The question here is which of 13 crystals that contain gallium has a band gap of 0.608 eV, within 0.070 eV. The band gap is calculated with HSE06 in VASP, one candidate at a time. The relaxation of the structures was done separately, with r2SCAN, before these calculations.

Below, each candidate is listed with its mean atomic mass, which was known beforehand.

```
candidate       structure  mean atomic mass (u)
TiGaAu       half-Heusler                 104.9
AlGa3O6                R3                  33.2
AlGa5Sb6             C222                  92.2
Al2Ga6AsP7           P3m1                  47.8
Sc3GaN4              R-3m                  32.6
Al2Ga3Sb5             R3m                  87.2
YScGaN3              Imm2                  40.9
AlGaSe2            I4/mcm                  63.7
Al2GaP3              Imm2                  36.1
AlGaIn8As10            Cm                  88.2
Ga2In2Te3Se          Fmm2                 103.9
Al3GaSb2As2          P3m1                  68.0
GaInCdO4              R3m                  51.6
```

Among crystals that contain gallium, a higher mean atomic mass has mostly gone with a smaller band gap in earlier results. That helped decide which candidate to try. First came GaInCdO4. Its band gap came out at 2.225 eV. The result lies above the target. The next candidate was AlGaIn8As10, with a higher mean atomic mass of 88.2 u, and it gave 0.647 eV. Since that is close enough to 0.608 eV, this crystal is the one the search was meant to find, and the search ends after two runs.